The aim is to find, among 11 crystals that contain gallium, a crystal whose maximum zone-centre phonon frequency without LO shift is 655.21 cm⁻¹ within 20.00 cm⁻¹. Each candidate is calculated in turn with SevenNet-l3i5 in SevenNet.

The table below gives the bulk modulus of each candidate. All values come from earlier calculations.

| candidate | bulk modulus (GPa) |
|---|---|
| AlGaSnO5 (P2/m) | 149.6 |
| Ga2Cd4O7 (P6_3/mmc) | 121.5 |
| LaGaAu2O4 (C2/m) | 99.9 |
| Al5GaN6 (R3) | 191.6 |
| GdGa3O6 (R3) | 152.9 |
| YGa2InO6 (Cm) | 108.7 |
| LuGaIn2O6 (R3) | 163.8 |
| AlGa4InN6 (P3m1) | 162.9 |
| GaIn4As4P (R3m) | 51.2 |
| Mg2GaAgS4 (Pmn2_1) | 55.9 |
| AlGa4InN6 (Cm) | 165.8 |

For crystals that contain gallium, earlier results link the bulk modulus to the maximum zone-centre phonon frequency without LO shift. Those with a higher bulk modulus mostly have a higher maximum zone-centre phonon frequency without LO shift. The search makes use of this trend. The first calculation, for AlGaSnO5, gives 755.53 cm⁻¹. The value lies above the target. The next choice is YGa2InO6, with a lower bulk modulus of 108.7 GPa. It gives 651.90 cm⁻¹. This crystal meets the target within the tolerance. The search is complete.